Which of the 13 crystals that contain germanium has a mean nearest-neighbour distance within 0.03 Å of 2.59 Å? I calculated the candidates in turn with PET-MAD-S 1.6, using UPET 0.3.1. The candidates and their known mean atomic masses are as follows.

```
candidate      structure  mean atomic mass (u)
GeC          zinc blende                    42
GeSnPb2              R3m                   151
SiGeSn                Pm                    73
Hf3TaSiGe           Aem2                   136
TaSiGe            P3_212                    94
Co3PtSi2Ge2           Pm                    72
K4GeCS6            P-62m                    36
Si7Ge              P-43m                    34
Ge3Sb2Te3S3           Cm                    85
NbWSi3Ge              Cm                    72
Ni6Ge2P            P-62m                    59
HfSi3Ge2N8            Cm                    37
Si2GeC             P-4m2                    35
```

Earlier results for crystals that contain germanium show that those with a higher mean atomic mass mostly also have a larger mean nearest-neighbour distance, and this is used to guide the choice of candidates.

For the first candidate, SiGeSn, the mean nearest-neighbour distance comes out as 2.48 Å. The value is too low. Moving to a higher mean atomic mass, the next candidate was Ge3Sb2Te3S3, with 85 u, and it gave 2.56 Å. This is the crystal in question, and the search ends after two runs.